### Search for the pressure that sets the volume per atom of SiO2 (Pa-3)

We determine, with BKS calculations in LAMMPS 22 Jul 2025, the pressure that brings the volume per atom of SiO2 (Pa-3) to 7.059 Å³ within 0.009 Å³. Calculations are available only at 0, 1.5, 3 and 6 GPa.

We start at 0 GPa, which gives 7.128 Å³. The value so far is too high. Since pressure lowers the volume per atom, the next setting is 1.5 GPa, which gives 7.106 Å³.

The last two runs, joined by a straight line, point to about 4.7 GPa. At 6 GPa, the nearest available setting, the result is 7.038 Å³. The runs at 1.5 GPa and 6 GPa lie on either side of the target. At 3 GPa, between them, the value is 7.083 Å³. The results for 3 GPa and 6 GPa, two neighbouring settings, lie on either side of 7.059 Å³ and both miss the tolerance. The best available setting is 6 GPa, giving 7.038 Å³. By linear interpolation, the target corresponds to approximately 4.6 GPa.